Finding a chosen formation energy among crystals that contain lead

Here the question is which of 11 crystals that contain lead gives a formation energy of -0.68 eV/atom. A deviation of 0.10 eV/atom is allowed. The formation energy is calculated candidate by candidate, using SevenNet-l3i5 in SevenNet 0.13.0. We start from known values. Earlier calculations give the volume per atom of all candidates, listed here.

| candidate | volume per atom (Å³) |
|---|---|
| Si2Ge2PbC (Imm2) | 20.520 |
| ZnHgPb6S8 (P2/m) | 27.360 |
| Si4Ge6SnPb (C222) | 24.737 |
| BaHf2PbO6 (I4mm) | 14.734 |
| TiSnPb2O6 (P4/mmm) | 13.291 |
| Pb2SO5 (C2/m) | 16.535 |
| HgPbSeS (R3m) | 25.652 |
| Hf3SnPb2O9 (P4/mmm) | 14.315 |
| SnPb4Se5 (R-3m) | 29.640 |
| SrCuPbO4 (I4mm) | 13.454 |
| Sr2RuPbO6 (P4/mmm) | 14.232 |

The choice is guided by earlier results. In crystals that contain lead, the volume per atom and the formation energy mostly rise together. A larger volume per atom points to a higher formation energy.

First comes Si2Ge2PbC. Its result is 0.30 eV/atom. Too high. The next candidate needs a smaller volume per atom. That is BaHf2PbO6, at 14.734 Å³. Its result is -2.97 eV/atom. The value falls short. So the search moves to a larger volume per atom. Next is Pb2SO5, with 16.535 Å³. It yields -1.40 eV/atom. Consider where the search now stands. Judging by the results and the search rule, the wanted volume per atom lies between 16.535 Å³ and 20.520 Å³. Every candidate still untried falls outside this interval. The best result so far is that of Pb2SO5. It reached -1.40 eV/atom. The search therefore closes without a match.